### Setting the volume per atom of C (diamond) by pressure

Target: a volume per atom of 5.615 Å³ for C (diamond), within 0.007 Å³. Setting: pressure. Method: PBE+D3(BJ) in CP2K. Runs can be done only at 0, 3, 6, 9 and 12 GPa, and at no other settings.

We start at 0 GPa, which gives 5.652 Å³. So far the result is too high, and pressure lowers the volume per atom. That points to 3 GPa, and the run there gives 5.614 Å³. Close enough to 5.615 Å³, so no further runs are needed.